Which of 12 crystals of space group P3m1 has a maximum zone-centre phonon frequency without LO shift of 323.93 cm⁻¹, within 10.00 cm⁻¹? To answer this, we calculated the maximum zone-centre phonon frequency without LO shift of the candidates one at a time, with SevenNet-0 in SevenNet. Previous calculations provide the bulk modulus for all candidates, which are summarised in the table that follows.

| candidate | bulk modulus (GPa) |
|---|---|
| Fe8ReW3 | 258.8 |
| Zn2Cd2TeSe3 | 45.0 |
| Al2CuIr | 117.9 |
| Fe2Co5Cu3 | 116.0 |
| Ta2VCN2 | 273.2 |
| La2LuY3O9 | 129.3 |
| TiNbMoN3 | 213.9 |
| Zn2Cd2SeS3 | 57.1 |
| MnCo9PdPt | 171.7 |
| Al3GaSb2As2 | 52.1 |
| AlCo3Cu4 | 154.7 |
| YScInN3 | 151.2 |

Within crystals of space group P3m1, earlier results show the bulk modulus and the maximum zone-centre phonon frequency without LO shift rising together for the most part, with a higher bulk modulus mostly meaning a higher maximum zone-centre phonon frequency without LO shift, and this informed the order of the search. We began with AlCo3Cu4 and obtained a maximum zone-centre phonon frequency without LO shift of 362.88 cm⁻¹. That was higher than wanted, so the search continued with La2LuY3O9, which has a lower bulk modulus at 129.3 GPa. Its result was 546.32 cm⁻¹. The value for La2LuY3O9 went the wrong way, contrary to the rule we had assumed, so other influences besides the bulk modulus must play a part. We kept searching. Since the value lay above the target, the next candidate was Zn2Cd2TeSe3, which has a lower bulk modulus of 45.0 GPa, and its calculation returned 198.92 cm⁻¹. A linear estimate from the latest two points places the target at a bulk modulus of about 75.3 GPa, and Zn2Cd2SeS3, whose bulk modulus of 57.1 GPa is closest among those left, gave 299.17 cm⁻¹. The result was too low. We therefore chose a candidate with a higher bulk modulus, Fe2Co5Cu3 with 116.0 GPa, and obtained 323.56 cm⁻¹. This is the crystal that was sought, so the search ended here after five runs.